The question was at which strain along [110] under uniaxial stress the uniaxial stress of MgSiP2 (I-42d) reaches 1.33 GPa, within 0.10 GPa. It was answered by calculations with AM05 in SIESTA 5.4.2. The settings at which runs are possible are limited to -2, -1, +1 and +2 %.

At +1 %, the first run gave 0.68 GPa. Because the result so far was too low and more stretching needs more tensile stress, +2 % was chosen next. It gave 1.30 GPa. This agrees with the target of 1.33 GPa within the tolerance. In total, two runs were made.